Among 12 crystals that contain nitrogen I want to find one with a band gap of 4.46 eV, within 0.10 eV. The band gap is computed with MS2 in GPAW for one candidate after another. Before these calculations, the structures had been relaxed with another method, namely PBEsol. What I have to start with is the mean atomic mass of each candidate, listed below.

```
candidate   structure  mean atomic mass (u)
InN         NiAs type                  64.4
Al2B2PN3           Pm                  18.6
InN           WC type                  64.4
ZnGeN2            R3m                  41.5
ScInN2          P-4m2                  46.9
Ti2WCN2          Imm2                  53.3
Ga5Sb3N2           C2                  74.2
InAlN2             Pm                  42.5
MgSiN2         Pna2_1                  20.1
Al3Ga2InN6       P3m1                  34.9
AlGa2N3            Cc                  34.7
AlGaB2N4           P1                  21.8
```

For crystals that contain nitrogen, I know from earlier results that the band gap mostly falls as the mean atomic mass rises. Where I need a smaller band gap, I pick a candidate whose mean atomic mass is higher. My first choice is Ga5Sb3N2, with a result of 0.00 eV. Since the value lies below the target, I choose a crystal with a lower mean atomic mass. This is MgSiN2 (20.1 u), which gives 4.46 eV. That is within the tolerance, so this is the crystal I was looking for.